The task is to find the biaxial strain in the (0001) plane at which the mean nearest-neighbour distance of WMoSe4 (P-6m2) reaches 2.5337 Å, to within 0.0020 Å. Calculations with r2SCAN+rVV10 in VASP are used to answer it. The settings that can be calculated are 0, +1.2, +2.4 and +3.6 %. Values in between cannot be run.

The initial run was made at +3.6 % and gave 2.5567 Å. The result stands too high, and stretching a crystal usually moves its atoms apart. On that basis +2.4 % is chosen next and gives 2.5471 Å. A straight line through the last two runs reaches the target at about +0.7 %. The nearest available setting is +1.2 %, which gives 2.5382 Å. That was in the right direction but short of the target. Going further, to 0 %, gives 2.5296 Å. No available setting is acceptable. The results for 0 % and +1.2 %, adjacent in the range, lie either side of the target of 2.5337 Å but both outside tolerance. 0 % gives the nearer value, 2.5296 Å, and linear interpolation suggests about +0.6 %.